# Target uniaxial stress for YGaIn2N4 (Pm): search over the strain along [001] under uniaxial stress

The aim is to find the strain along [001] under uniaxial stress at which YGaIn2N4 (Pm) has a uniaxial stress of 1.5 GPa, to within 0.3 GPa. Calculations use PBEsol in SIESTA. The choice of setting is limited to -2, -1, +1 and +2 %.

A first calculation at -1 % yields -1.3 GPa. The value so far is too low. Since more stretching needs more tensile stress, the next setting is +2 %. It gives 2.7 GPa. Drawing a straight line through the last two results gives about +1.1 %. At +1 %, the nearest setting, the result is 1.4 GPa. This value is within the tolerance of the target. The search took three runs in total.